We search 9 crystals of space group P3m1 for one with a net spin moment per atom of 1.6 μB, within 0.1 μB, and calculate the net spin moment per atom with r2SCAN in Quantum ESPRESSO 7.5 for one candidate at a time. These calculations start from structures that we relax beforehand with PBEsol.

The candidates and their densities of states near the Fermi level, known from earlier calculations, appear in the table.

| candidate | DOS within 0.2 eV of the Fermi level (states/eV per atom) |
|---|---|
| TaNbCrN3 | 0.373 |
| ZrVCN | 0.391 |
| Co7Rh3 | 0.840 |
| AlCo3Cu4 | 0.447 |
| TiVCN | 0.411 |
| VFeC | 0.614 |
| Co3Cu4Pt | 0.463 |
| ZnCd2CuO4 | 0.334 |
| VSiC2 | 0.269 |

Earlier results for crystals of space group P3m1 show that those with a higher density of states near the Fermi level mostly have a larger net spin moment per atom, and this guides the choice.

The search begins with VSiC2. Its net spin moment per atom is 0.2 μB.

Too low. We therefore turn to Co7Rh3, whose density of states near the Fermi level is higher at 0.840 states/eV per atom, and obtain 1.5 μB.

This is the crystal in question, and the search ends after two runs.